Consider SiC (P3m1). Calculations with non-SCC DFTB in DFTB+ 25.1 are used to find the biaxial strain in the (0001) plane at which its volume per atom equals 10.830 Å³, to within 0.040 Å³. Only the settings -1.5, 0, +1.5 and +3 % are open to calculation, so the search proceeds over this list alone.

The first run, at 0 %, gives 10.544 Å³. At this stage the value is too low. It is known that stretching a crystal usually gives it more volume, and so the setting +3 % should bring the value closer to the target. The run gives 11.156 Å³. From a linear estimate through the last two runs, the target should lie near +1.4 %. The closest setting on offer is +1.5 %, which gives 10.840 Å³. The result lies within the tolerance, and the search for 10.830 Å³ is complete after three runs.

All of the runs described above appear in the following table, kept in their original order.

| strain (%) | volume per atom (Å³) |
|---|---|
| 0 | 10.544 |
| 3 | 11.156 |
| 1.5 | 10.840 |